# Locating a specified density among crystals of three elements

The search covers 11 crystals of three elements. Target: a density of 6.69 g/cm³, tolerance 0.30 g/cm³. Each candidate is calculated separately with PBE in the unnamed plane-wave code. Each candidate's mean atomic mass is available in advance, as listed:

| candidate | mean atomic mass (u) |
|---|---|
| Hf2TaN4 (Cmmm) | 84.9 |
| AlGa5N6 (P4/mmm) | 38.3 |
| Ta2Si2Ge (P-6m2) | 98.1 |
| Ga2PdS3 (P6/mmm) | 57.0 |
| Cu5AgOs2 (P1) | 100.8 |
| TiMo3Ge8 (C2/m) | 76.4 |
| Cd3HgTe4 (P-4m2) | 131.0 |
| Ge2SbO3 (P4/mmm) | 52.5 |
| HfMoTe6 (Pm) | 130.0 |
| Zr2HfS6 (R-3) | 61.5 |
| GeSnP6 (R3m) | 47.1 |

Among crystals of three elements, mean atomic mass and density mostly rise together in earlier results: a higher mean atomic mass goes with a higher density. The search uses this. HfMoTe6 is calculated first. Its density is 7.13 g/cm³. The result is above the target, so the next candidate has a lower mean atomic mass: Cu5AgOs2, at 100.8 u. It gives 12.44 g/cm³. Contrary to expectation, the result for Cu5AgOs2 moved away from the target. This shows that the mean atomic mass does not account for everything. The search continues from here. To bring the value down, a crystal with a lower mean atomic mass is taken: AlGa5N6, at 38.3 u. Its result is 6.69 g/cm³. This crystal is the one sought. The search is complete.